Using PBEsol in VASP 6.6.1, the biaxial strain in the (001) plane was adjusted from run to run to bring the electronic permittivity of Mg3CdO4 (Pm-3m) to 3.926, within 0.005. The available settings are limited to -2, -1, 0, +1 and +2 %.

The search begins at 0 %, which yields 3.954. Being too high, the first result leaves the direction open. A second run at +1 % returns 3.981. From a linear estimate the target should lie at roughly -1.0 %. The run is made at -1 %, the closest available setting, and returns 3.926. This is within the tolerance of the target, so the search ends here.

The following table sets out each of these runs in turn, from first to last.

| strain (%) | electronic relative permittivity |
|---|---|
| 0 | 3.954 |
| 1 | 3.981 |
| -1 | 3.926 |